Calculations with MEAM in LAMMPS 22 Jul 2025 are used to find out which biaxial strain in the (001) plane brings the strain normal to the plane of Ti6AlNi (Pm-3) to 0.3 %, to within 0.1 %. Calculations can only be carried out at the following settings: -1, -0.5, +0.5 and +1 %.

The value at +1 %, the first setting tried, is −0.5 %. At this stage the value is too low. Since a crystal that is stretched in a plane usually gets thinner across it, the search moved to +0.5 %, and the calculation there gave −0.2 %. A linear estimate from the last two runs gives about −0.33 %. The next run is therefore made at −0.5 %, the nearest available setting, and gives 0.2 %. Since this lies within the tolerance, no further runs are needed.